Among 12 crystals that contain antimony, we look for one with a Young's modulus of 95 GPa, to within 2 GPa. Each candidate is calculated in turn, with r2SCAN in the unnamed plane-wave code.

The table lists the mean nearest-neighbour distance of each candidate, as known from earlier calculations.

| candidate | mean nearest-neighbour distance (Å) |
|---|---|
| GaBSb2 (P3m1) | 2.41 |
| Li2PtSb (F-43m) | 2.73 |
| Al5Sb4As (I-4) | 2.57 |
| AlB2SbAs2 (P3m1) | 2.21 |
| Ga6SbAs2P3 (C2) | 2.41 |
| AlGa2In3Sb6 (C222) | 2.72 |
| BaSr2CaSb2O (I4mm) | 2.82 |
| AlIn2Sb3 (C222_1) | 2.73 |
| Ca2Sb (I4/mmm) | 3.20 |
| Ga6Sb3As2P (P3m1) | 2.50 |
| BaSrAgSbO6 (I-4) | 2.14 |
| PtSb (NiAs type) | 2.77 |

We can use a trend from earlier results. For crystals that contain antimony, the Young's modulus is mostly lower where the mean nearest-neighbour distance is larger.

Starting with Ga6SbAs2P3, we get 121 GPa. That is too high, so next we take a crystal with a larger mean nearest-neighbour distance: AlGa2In3Sb6, whose mean nearest-neighbour distance is 2.72 Å. It gives 69 GPa. Going by a straight line through the last two points, a mean nearest-neighbour distance of about 2.56 Å should hit the target. The nearest candidate left is Al5Sb4As (2.57 Å), giving 87 GPa. By a linear estimate, the target should sit at a mean nearest-neighbour distance near 2.50 Å. So we try Ga6Sb3As2P, whose mean nearest-neighbour distance of 2.50 Å is closest, and obtain 96 GPa. That matches 95 GPa within the tolerance, so this crystal is our answer.